### Searching crystals that contain tungsten for a target product of resistivity and mean free path

We search 10 crystals that contain tungsten for a product of resistivity and mean free path of 7.26 ×10⁻¹⁶ Ω m² within 0.30 ×10⁻¹⁶ Ω m², computing one candidate at a time with PBEsol in Quantum ESPRESSO. Earlier calculations give the volume per atom for every candidate. We collect these values in the following table.

```
candidate,structure,volume per atom (Å³)
WMoGeC,P3m1,12.8
NbW,Cmme,16.4
VW,CsCl type,14.1
TiW2,CdI2 type,15.6
Al3W2,I4/mmm,15.2
TaW3,Cmmm,16.1
WMoSiC,P3m1,12.3
TaWN2,P-6m2,10.3
AlCoIrW,P4mm,13.0
TaWC,P3m1,12.9
```

Past results for crystals that contain tungsten guide the search. In these crystals a larger volume per atom mostly means a smaller product of resistivity and mean free path. You start with WMoSiC, which gives 15.48 ×10⁻¹⁶ Ω m². That is too high, so the next candidate has a larger volume per atom: NbW, with 16.4 Å³. It gives 7.37 ×10⁻¹⁶ Ω m². The value is close enough to 7.26 ×10⁻¹⁶ Ω m², so this crystal is the answer.